This search looks for the biaxial strain in the (0001) plane at which TiMoSe2S2 (P3m1) reaches a mean nearest-neighbour distance of 2.517 Å, within 0.002 Å. I ran the calculations with rVV10 in the unnamed code. Calculations can be carried out at 0, +1.5, +3 and +4.5 % and at no other setting.

I started at 0 % and obtained 2.489 Å. So far the result is too low. It is known that stretching a crystal usually moves its atoms apart. On that basis I continued with +3 %, which gave 2.516 Å. The result lies within the tolerance of the target, so no further runs are needed.